The question is which biaxial strain in the (001) plane brings the mean nearest-neighbour distance of Cd3Te2Se (C2) to 2.771 Å, within 0.002 Å. It is answered with PBEsol in the unnamed plane-wave code. Values are available at -1.5, 0, +1.5 and +3 %. Other settings have no entries.

We start at -1.5 %. This gives 2.737 Å. The value so far is too low. Since stretching a crystal usually moves its atoms apart, the next run uses +1.5 %. It gives 2.760 Å. Drawing a straight line through the last two results puts the target near +2.9 %. The closest setting we can use is +3 %. The result is 2.772 Å. This is within the tolerance. The search ends here.